**The band gap across crystals that contain barium: finding a match**

In this exercise we look among 16 crystals that contain barium for one with a band gap of 1.807 eV, within 0.100 eV. The band gap is calculated for one candidate at a time with PBEsol in Quantum ESPRESSO. The crystal structures used here had been relaxed beforehand with LDA.

The following table shows the known mean atomic mass of all candidates.

```
candidate          structure  mean atomic mass (u)
BaZrO3      cubic perovskite                 55.31
BaSrNb2O6              Fm-3m                 50.68
BaTiO3      cubic perovskite                 46.64
Ba2SbPS6               Fm-3m                 61.98
BaSrHfTiO6              Pmm2                 54.73
Ba2HfPbO6             P4/mmm                 75.63
BaTiO3                   R3m                 46.64
Ba6ZrSnO2             P4/mmm                106.59
Ba2SbPTe6              Fm-3m                119.30
BaMnSO2               P4/mmm                 51.27
BaPd5                 P6/mmm                111.57
RbBaLi2Se4              I4mm                 69.07
Ba2ZrTiO6             P4/mmm                 50.97
Ba2PCl                  R-3m                 85.27
BaTiO3                  P4mm                 46.64
BaTiO3                  Amm2                 46.64
```

Among crystals that contain barium, earlier results show that the band gap is mostly smaller when the mean atomic mass is higher, which gives us a sensible order in which to test the candidates.

We begin the search with Ba2PCl, obtaining a band gap of 0.914 eV. The result lies below the target. Following the rule of thumb, we pick a crystal whose mean atomic mass is lower, namely RbBaLi2Se4 (69.07 u), and obtain 0.000 eV. Against our expectation, the result for RbBaLi2Se4 moved away from the target, a reminder that the mean atomic mass is only a rough guide. The search continues. Because the value is below the target, we look for a lower mean atomic mass and take BaTiO3 (cubic perovskite) (46.64 u). Its result is 1.825 eV. This crystal is therefore the one we were looking for, and the search ends here.